This section searches 13 point defects in crystals that contain phosphorus for a change in volume per atom of −0.968 %, with a tolerance of 0.100 %. The change in volume per atom of each candidate is computed in turn with VASP 6.6.1 at the PBEsol level. Values of the distance to the site's neighbours from earlier calculations are available for the candidates and are summarised below.

| candidate | crystal structure | defect | mean distance to neighbours (Å) |
|---|---|---|---|
| In6As5P | Pm | Sb-doped, cell of 24 atoms | 2.762 |
| AlGa2InP4 | I-42m | Zn-doped, cell of 32 atoms | 2.361 |
| GaIn2AsP2 | P3m1 | Pb-doped, cell of 36 atoms | 2.677 |
| GaIn2SbP2 | P3m1 | 12.5% Mg | 2.571 |
| In2Pd3PCl | R3m | S-doped, cell of 28 atoms | 2.296 |
| Ga5InP6 | Pmm2 | Zn-doped, cell of 24 atoms | 2.340 |
| InBP2 | P3m1 | Ge-doped, cell of 36 atoms | 2.329 |
| Ga2InAsP2 | P3m1 | Ge-doped, cell of 24 atoms | 2.474 |
| Al7Sb3As2P2 | R3m | Se-doped, cell of 42 atoms | 2.580 |
| Al5As4P | I-4m2 | Be-doped, cell of 50 atoms | 2.271 |
| Sb4AsPS4 | Cm | Cl-doped, cell of 30 atoms | 2.877 |
| KNiPS4 | P4_2/mnm | Cs-doped, cell of 28 atoms | 3.552 |
| Al4SbAs2P | Pmm2 | Si-doped, cell of 32 atoms | 2.421 |

Earlier results for point defects in crystals that contain phosphorus show that those with a larger distance to the site's neighbours mostly have a larger change in volume per atom. This was used to guide the choice. The first calculation is for Ge-doped Ga2InAsP2 and gives 0.899 %. Too high a value calls for a smaller distance to the site's neighbours. The next candidate, Be-doped Al5As4P with 2.271 Å, gives −1.093 %. A straight line through the last two results puts the target at a distance to the site's neighbours of about 2.284 Å. Of the crystals left, S-doped In2Pd3PCl comes nearest, at 2.296 Å, and gives 0.355 %. Based on the results and the rule used to guide the search, the crystal sought should have a distance to the site's neighbours between 2.271 Å and 2.296 Å. None of the remaining candidates falls within these limits, so the search was stopped. The nearest value came from Be-doped Al5As4P (−1.093 %).